The task is to find the biaxial strain in the (0001) plane at which YAlO3 (R-3c) has a band gap of 5.00 eV, within 0.01 eV. I use PBEsol in VASP 6.6.1 for the calculations. Keep in mind that the calculations cover just 0, +0.5, +1 and +1.5 %. Values in between were not computed.

I start at 0 % and get 5.04 eV. Too high on the first run, at a setting that cannot be pushed further: so the remaining candidates all lie on one side. The next run uses +1 % and gives 4.93 eV. According to a linear estimate from the last two runs, about +0.36 % should hit the target. The nearest available choice is +0.5 %. It yields 5.00 eV. That is close enough to 5.00 eV, and the search ends.